# The band gap of BaNaCeAsO6 (F-43m) as a function of biaxial strain in the (001) plane

Calculations with HSE06, done in VASP 6.6.1, are used to find the biaxial strain in the (001) plane at which the band gap of BaNaCeAsO6 (F-43m) comes to 3.658 eV, within a tolerance of 0.020 eV. The structures used here come from an earlier relaxation with PBEsol. For reference, the available settings are -4.5, -3, -1.5 and 0 %, and no others.

The search starts at −3 %, with a result of 3.981 eV. With the value too high and only one point so far, we add a run at −4.5 %, which gives 4.146 eV.

The last two points define a straight line that meets the target at about −0.1 %. At 0 %, the closest available setting, the value is 3.670 eV. The result meets the target within the tolerance, which ends the search after three runs.

Below, the runs described in this text are set out in the order they were done.

<table>
<tr><th>strain (%)</th><th>band gap (eV)</th></tr>
<tr><td>−3</td><td>3.981</td></tr>
<tr><td>−4.5</td><td>4.146</td></tr>
<tr><td>0</td><td>3.670</td></tr>
</table>